Which share of W replaced by In brings the mean nearest-neighbour distance of W (bcc) to 3.1551 Å, within 0.0500 Å? PET-OMat-S calculations in UPET give the answer. We can run at 0, 25, 50, 75 and 100 % only.

Starting at 50 % gives 2.8773 Å. Too low. One run gives no direction, so the second is at 100 %, giving 3.2997 Å. A straight line through the two latest runs hits the target at about 83 %. At 75 %, the nearest available setting, the result is 3.0492 Å. No setting meets the target 3.1551 Å. The neighbouring settings 75 % and 100 % bracket it without either result falling within tolerance, and 75 % comes closest with 3.0492 Å. Linear interpolation between them puts the target near 86 %.

The runs described above are listed below in the order they were made.

```
share replaced (%)  mean nearest-neighbour distance (Å)
50                                               2.8773
100                                              3.2997
75                                               3.0492
```